For Ba2SnO4 (I4/mmm), the mean nearest-neighbour distance is to be brought to 2.2463 Å, within 0.0020 Å, by varying the pressure. Calculations with PBEsol in CP2K 2026.2 supply the values. Results can be obtained at 0, 1.5, 3 and 4.5 GPa, but not at intermediate settings.

A first calculation at 4.5 GPa yields 2.2258 Å. It is established that pressure usually brings the atoms closer together. With the value so far too low, the search continues at 3 GPa. The result is 2.2355 Å. A linear estimate from the last two results puts the target near 1.3 GPa. The closest setting available, 1.5 GPa, gives 2.2458 Å. The search ends here, after three runs. The result is within the tolerance.